We search 15 crystals of space group Pm for one with a density of 10.92 g/cm³, give or take 0.30 g/cm³, running PBE in VASP for one candidate at a time.

Each candidate comes with a known mean atomic mass, as follows:

| candidate | mean atomic mass (u) |
|---|---|
| Al3Ga3Co2Pt2 | 79.8 |
| Sr2VSbO6 | 44.4 |
| AlGaIn6N8 | 56.1 |
| Al2Ga7InAs10 | 70.3 |
| Si5GeSn2C4 | 41.5 |
| ZrSiC2 | 35.8 |
| SiGeSn4N8 | 49.1 |
| WSi2PbO8 | 47.9 |
| Si5Ge2Sn | 50.5 |
| Ge3Sn4C | 88.1 |
| Ge2Pb5C | 149.2 |
| Zr2Hf4C3N3 | 81.2 |
| Y3Sc2In3N8 | 50.8 |
| AlCoCu | 49.8 |
| CoPt3Si4 | 94.6 |

For crystals of space group Pm, earlier results link a higher mean atomic mass to a higher density in most cases. That guides which candidate comes next. We begin the search at Al3Ga3Co2Pt2, which yields 8.75 g/cm³. The result lies below the target. Next is CoPt3Si4, whose mean atomic mass is higher (94.6 u), and it yields 10.91 g/cm³. That settles it. This crystal is the one sought, found after two runs.